I searched for the pressure that gives BaCaSeO (P4/mmm) an effective hole mass of 1.050 mₑ, accepting a deviation of 0.002 mₑ. All runs used PBE with SIESTA 5.4.2. Runs are possible at 0, 1.5, 3 and 4.5 GPa and at no other settings.

At 0 GPa, the calculation gives 1.106 mₑ. With the first run at the end of the available range giving a value that is too high, all remaining settings lie on one side of it. Of these, 3 GPa is tried next and gives 1.046 mₑ. The next setting, 1.5 GPa, lies between 0 GPa and 3 GPa, whose results bracket the target. It gave 1.056 mₑ. Neither 1.5 GPa nor 3 GPa gives a result within the tolerance, although the target of 1.050 mₑ lies between their results and the two are neighbouring settings. The search therefore ends with no match. The better of the two is 3 GPa, at 1.046 mₑ, and a straight line between the results would meet the target near 2.4 GPa.

The table that follows lists each of the runs described above, in the order in which they were carried out.

| pressure (GPa) | hole mass (mₑ) |
|---|---|
| 0 | 1.106 |
| 3 | 1.046 |
| 1.5 | 1.056 |